**Screening crystals of space group P3m1 for a target density**

Which of 12 crystals of space group P3m1 reaches a density of 4.44 g/cm³, within 0.20 g/cm³? LAK calculations in VASP test one candidate at a time.

Each candidate's mean atomic mass is known beforehand and listed below.

```
candidate	mean atomic mass (u)
ZnGeN2	41.5
Si3SnC4	31.4
Ga3AlN4	36.5
Si2Pb	87.8
Zn3HgSe2S2	77.3
TaWGe	145.8
Si2Sn	58.3
Si3C	24.1
Ta2NbSiC4	66.4
Si2Ge	42.9
Cd2TeSe	107.8
BaTiTe3	113.6
```

Among crystals of space group P3m1, those whose mean atomic mass is higher have mostly shown a higher density in earlier results. The search uses this as a guide. First up is Si2Pb, at 5.36 g/cm³. To come down, the next choice is Zn3HgSe2S2, whose mean atomic mass of 77.3 u is lower. It gives 5.41 g/cm³. Against the rule of thumb, Zn3HgSe2S2 lands further from the target. The mean atomic mass alone does not decide the result, and the search continues. To come down, the next choice is Ta2NbSiC4, whose mean atomic mass of 66.4 u is lower. It gives 8.17 g/cm³. Ta2NbSiC4 breaks the rule of thumb and moves away from the target. Since mean atomic mass is not all that counts, the search goes on. To come down, the next choice is Si3SnC4, whose mean atomic mass of 31.4 u is lower. It gives 4.38 g/cm³. With this result the search has found its crystal, after four runs.